Here the aim is to find, among 17 crystals of space group Pc, one with a band gap of 3.5 eV, within 0.2 eV. The calculations use LDA in GPAW and cover one candidate at a time. All structures had first been relaxed with PBEsol.

The candidates and their known values of mean atomic mass are shown below.

| candidate | mean atomic mass (u) |
|---|---|
| HfSnS4 | 70.9 |
| In4As3P | 89.4 |
| TaNbP2 | 84.0 |
| TaNbBi2 | 173.0 |
| AlGaIn2N4 | 47.8 |
| Mg2SiGeN4 | 25.7 |
| AlGaAg2O4 | 47.1 |
| Mg2SiSnN4 | 31.4 |
| Nb2AsPO8 | 35.0 |
| Al4As3P | 45.5 |
| SiGeO4 | 27.5 |
| Li2AlGaO4 | 21.8 |
| HfGeO4 | 52.5 |
| ZrHfSe4 | 97.6 |
| MgZnO2 | 30.4 |
| HfWN2O2 | 70.4 |
| HfVSe4 | 90.9 |

Earlier results for crystals of space group Pc show that those with a higher mean atomic mass mostly have a smaller band gap. This guides the choice.

The first candidate is Li2AlGaO4. Its band gap comes out as 4.1 eV.

The result is too high. The next candidate is Nb2AsPO8, with a higher mean atomic mass of 35.0 u. It gives 2.1 eV.

By a linear estimate, the target needs a mean atomic mass of about 25.8 u. Among the remaining crystals, Mg2SiGeN4 is closest (25.7 u). It gives 3.5 eV.

This crystal is the one sought. The search took three runs.